The search described here concerns the strain along [11-20] under uniaxial stress at which the volume per atom of Hf3Cu4Ge2 (P-62m) attains 15.41 Å³, allowing a deviation of 0.01 Å³. It relies on calculations with r2SCAN, run in VASP 6.6.1. For this purpose, computations are limited to the values 0, +1.2, +2.4 and +3.6 %.

The search begins at 0 %, where the result is 15.34 Å³. The result so far is too low. The relation that stretching a crystal usually gives it more volume determines the side on which the search continues, and the calculation at +2.4 % yields 15.49 Å³.

Drawing a straight line through the two most recent runs gives an estimate of about +1.1 %. Of the available settings, +1.2 % lies nearest, and the run there gives 15.41 Å³. This agrees with the target within the tolerance, so no further calculation is required.